Our aim is to tune the biaxial strain in the (0001) plane until the density of CoPtO2 (R-3m) equals 11.27 g/cm³ within 0.03 g/cm³, with every step computed using SCAN in VASP 6.6.1. For this question we are restricted to runs at -1.2, 0, +1.2 and +2.4 %.

Starting at -1.2 %, we obtain 11.94 g/cm³. The result up to this point is too high. It is known that stretching a crystal usually lowers its density, so the setting has to be shifted accordingly, and with +1.2 % the calculation gives 11.50 g/cm³.

If the last two results are joined by a straight line, the target falls at about +2.5 %. The closest setting on offer is +2.4 %, which gives 11.28 g/cm³. This lies within the tolerance of the target, so the search ends here.